Among 14 films that contain osmium, we looked for a crystal whose density of states near the Fermi level came to 1.13 states/eV per atom, to within 0.03 states/eV per atom, running PBEsol in VASP for one candidate at a time. From earlier calculations we already had the mean nearest-neighbour distance of each candidate, listed below.

```
candidate	crystal structure	film	mean nearest-neighbour distance (Å)
Os3Sb4P2(100)	–	9 Å, P at the surface	2.42
BeOs4Si2Ge(110)	–	8 Å, Ge at the surface	2.45
BeCdOs4Si2(110)	–	8 Å, Cd at the surface	2.47
BeOs2Si(110)	Heusler	8.1 Å	2.45
ZrOs2(10-10)	P6_3/mmc	13.4 Å	2.65
Os3Bi2Sb4(100)	–	9 Å, Bi at the surface	2.59
TaAlOs2(110)	Heusler	4.4 Å	2.55
LuYAgOs(110)	F-43m	7.2 Å	2.87
LuOs2Si2(100)	I4/mmm	4.1 Å	2.51
OsO2(100)	rutile	8.9 Å	1.94
Os3Sb4As2(100)	–	9 Å, As at the surface	2.48
OsB2(100)	Pmmn	5.7 Å	1.86
LaOs2Si2(100)	I4/mmm	6.3 Å	2.54
YOs2(10-10)	P6_3/mmc	4.5 Å	2.65
```

Among films that contain osmium, earlier results showed a larger mean nearest-neighbour distance mostly going with a higher density of states near the Fermi level, and that guided which candidate we picked.

Our first calculation was for LuOs2Si2(100) and gave a density of states near the Fermi level of 0.98 states/eV per atom.

With the result below the target, we chose ZrOs2(10-10), which had a larger mean nearest-neighbour distance at 2.65 Å, and got 1.13 states/eV per atom.

That result met the target, and we were done after two runs.